The aim is to find the strain along [100] under uniaxial stress that brings the density of WCl2O2 (Pmc2_1) to 4.124 g/cm³, within 0.006 g/cm³. This is done by a sequence of calculations with rev-vdW-DF2 in VASP 6.6.1. The settings open to calculation are restricted to -3, -2, -1 and 0 %.

The search is begun at 0 %, where 4.012 g/cm³ is obtained. Because the current result is too low and stretching a crystal usually lowers its density, the search proceeds to -1 %. The value found there is 4.051 g/cm³.

A straight line drawn through the last two points meets the target at about -2.9 %. The next run is carried out at the nearest available setting, -3 %, with the result 4.127 g/cm³. The tolerance is thereby met, and no further runs are needed.